# Finding the share of Te replaced by S at which AgInTe2 (I-42d) reaches a target volume per atom

We want the share of Te replaced by S at which AgInTe2 (I-42d) has a volume per atom of 30.243 Å³. A tolerance of 0.500 Å³ is allowed. The runs use PBEsol in VASP. Only 0, 25, 50, 75 and 100 % can be used as settings.

Starting at 50 % gives 28.038 Å³. Too low. With one point the direction is unclear. A second run at 25 % gives 30.422 Å³. The result lies within the tolerance, so the search is over. An exact value of 30.243 Å³ would need about 26.9 %, by interpolation between the runs.